### Strain along [0001] under uniaxial stress and the mean nearest-neighbour distance of CdHgTeSe (R3m)

For CdHgTeSe (R3m), the aim is a mean nearest-neighbour distance of 2.687 Å within 0.001 Å, reached by varying the strain along [0001] under uniaxial stress. The runs use PET-OMAD-S in UPET 0.3.1. Calculations are available only at the settings -1, -0.5, 0, +0.5 and +1 %.

Starting at -1 %, the calculation returns 2.680 Å. Physical reasoning fixes the next step. The present value is too low, and stretching a crystal usually moves its atoms apart, so the search continues with -0.5 %, giving 2.682 Å. The last step moved in the right direction but not far enough, so the next run is made at 0 %. It gives 2.684 Å. The value moved toward the target without reaching it, and the search continues further at +1 %, which gives 2.689 Å. A straight line through the last two runs reaches the target at about +0.60 %. The nearest available setting is +0.5 %, which gives 2.687 Å. This is within the tolerance, and the search ends after five runs.